# A crystal with a set minimum optical phonon frequency, chosen from crystals with the Heusler structure

Which of 10 crystals with the Heusler structure has a minimum optical phonon frequency of 73.93 cm⁻¹, within 5.00 cm⁻¹? The minimum optical phonon frequency is calculated with SevenNet-0 in SevenNet, one candidate at a time.

The following table lists the mean nearest-neighbour distance of each candidate, taken from earlier calculations.

\begin{tabular}{lr}
\hline
candidate & mean nearest-neighbour distance (Å) \\
\hline
Ti2MnOs & 2.64 \\
Ni2AuSi & 2.55 \\
ScCd2Ru & 2.91 \\
AlFeCo2 & 2.47 \\
Al2CoRh & 2.55 \\
LiSc2Ir & 2.84 \\
BePt2Si & 2.56 \\
MnFe2Ge & 2.47 \\
GaPt2Re & 2.73 \\
NbWMo2 & 2.78 \\
\hline
\end{tabular}

Since earlier results for crystals with the Heusler structure show that those with a larger mean nearest-neighbour distance mostly have a lower minimum optical phonon frequency, the mean nearest-neighbour distance of each candidate offered a guide to where its minimum optical phonon frequency would lie.

The search starts with MnFe2Ge, which gives a minimum optical phonon frequency of 161.45 cm⁻¹.

With the value too high, a candidate with a larger mean nearest-neighbour distance follows. NbWMo2, whose mean nearest-neighbour distance is 2.78 Å, gives 57.80 cm⁻¹.

The last two results, joined by a straight line, point to a mean nearest-neighbour distance of about 2.73 Å. Running GaPt2Re (2.73 Å), the nearest remaining, gives 28.45 cm⁻¹.

The rule of thumb does not hold for GaPt2Re, whose result moved away from the target. Other factors besides the mean nearest-neighbour distance play a part, and the search goes on. With the value too low, a candidate with a smaller mean nearest-neighbour distance follows. BePt2Si, whose mean nearest-neighbour distance is 2.56 Å, gives 72.29 cm⁻¹.

With this, the search has found the crystal it was looking for after four runs.